Which biaxial strain in the (0001) plane gives GaInO3 (R32) a minimum direct gap of 2.975 eV within 0.020 eV? Calculations with HSE06@PBE in GPAW 26.7.0 answer this. All structures were taken from an earlier relaxation with PBE. No settings other than -2.4, -1.2, 0, +1.2 and +2.4 % can be run.

The first run, at 0 %, gives 3.031 eV.

The value is above the target. To see the direction of change, the next run is at -1.2 %, which gives 3.105 eV.

By a linear estimate, the target lies at about +0.9 %. The next run uses +1.2 %, the nearest available, and gives 2.964 eV.

The value of 2.964 eV at +1.2 % is within tolerance, so the search stops after three runs.

Table of all runs in chronological order:

```
strain (%),minimum direct gap (eV)
0,3.031
-1.2,3.105
1.2,2.964
```